The question here is at which biaxial strain in the (001) plane the band gap of Si3GeO8 (C2) reaches 6.791 eV, within 0.007 eV. We answer it with HSE06@PBE calculations in GPAW 26.7.0. The crystal structures had been relaxed with r2SCAN before these calculations. Only the settings -2.4, -1.2, 0, +1.2 and +2.4 % can be computed, and the search is restricted to these values.

At 0 %, the first calculation gives 6.832 eV. This is too high, and one run does not tell us which way to go, so a second run is made at -1.2 %. It gives 6.856 eV. Drawing a straight line through the last two results, we expect the target at about +2.0 %. The nearest setting we can use is +2.4 %, and it gives 6.750 eV. Following a straight line through the last two runs leads to roughly +1.0 %. The closest available setting, +1.2 %, yields 6.792 eV. With this result inside the tolerance, the search is complete. It took four runs in total.